The search covers 12 crystals that contain mercury for a density of 6.45 g/cm³ ± 0.10 g/cm³. Each candidate is calculated separately with PBE in VASP. Candidates and their mean atomic mass, known beforehand:

```
candidate,structure,mean atomic mass (u)
Hg2TeSe,P4/mmm,152
Zn3CdHg2Se6,Cm,99
Hg2Pb2Se3S,Pm,136
Hg4TeSeS2,P3m1,134
Ni3HgO4,Pm-3n,55
Cd4Hg4Te3Se4S,Imm2,124
Ag4Hg2BrCl5,P3m1,91
Mg2Hg2TeSe2S,Pm,96
Zn2Cd3HgTe6,P3m1,120
HgSn2Se3,P-3m1,112
RbHgF3,cubic perovskite,69
Cd3HgTe4,Pm,131
```

Earlier results for crystals that contain mercury show that those with a higher mean atomic mass mostly have a higher density. This guides the choice of the next candidate.

First run: Zn2Cd3HgTe6, giving 5.82 g/cm³.

Hg4TeSeS2 follows, chosen for its higher mean atomic mass of 134 u. Result: 7.34 g/cm³.

The last two results, joined by a straight line, point to a mean atomic mass of about 126 u. Next is Cd4Hg4Te3Se4S (124 u): 6.41 g/cm³.

This is close enough to 6.45 g/cm³. The crystal sought has been found after three runs.